**The lattice parameter b of MgZn2O3 (Cm) and the share of Zn replaced by Cd needed to reach a given value**

We now ask at which share of Zn replaced by Cd the lattice parameter b of MgZn2O3 (Cm) reaches 3.347 Å, to within 0.010 Å, and we answer this with calculations using SevenNet-l3i5 in SevenNet. We should keep in mind that runs are possible only at 0, 25, 50, 75 and 100 %.

Starting at 75 %, we obtain 3.445 Å.

Since the result is too high and one point does not reveal the direction, we try 100 % next and obtain 3.514 Å.

The straight line through the two most recent runs crosses the target at about 39 %. Taking the closest available setting, 50 %, we find 3.407 Å.

A straight line through the last two runs reaches the target at about 22 %. The nearest available setting is 25 %, which gives 3.345 Å.

Since this is within the tolerance of the target, the search ends at this point.

It is helpful to see the whole sequence at once, so the table below gives each run described above in the order in which it was carried out.

| share replaced (%) | b (Å) |
|---|---|
| 75 | 3.445 |
| 100 | 3.514 |
| 50 | 3.407 |
| 25 | 3.345 |